Which shear strain between [110] and [001] gives CoSi2 (fluorite) a minimum optical phonon frequency of 321.21 cm⁻¹, within 0.90 cm⁻¹? Runs with PBEsol in the unnamed plane-wave code settle it. Calculations are limited to the settings 0, +2.25, +4.5 and +6.75 %.

A first calculation at +2.25 % yields 334.87 cm⁻¹. Since one run cannot tell which way lowers the value, the next run is at 0 %, giving 340.05 cm⁻¹. From a straight line through the last two points, the target lies at about +8.2 %. At +6.75 %, the nearest available setting, the run gives 321.55 cm⁻¹. That meets the target 321.21 cm⁻¹ within the tolerance. Search complete after three runs.

The following table gives every run described above, listed in the order of execution.

| strain (%) | min. optical phonon at Γ (cm⁻¹) |
|---|---|
| 2.25 | 334.87 |
| 0 | 340.05 |
| 6.75 | 321.55 |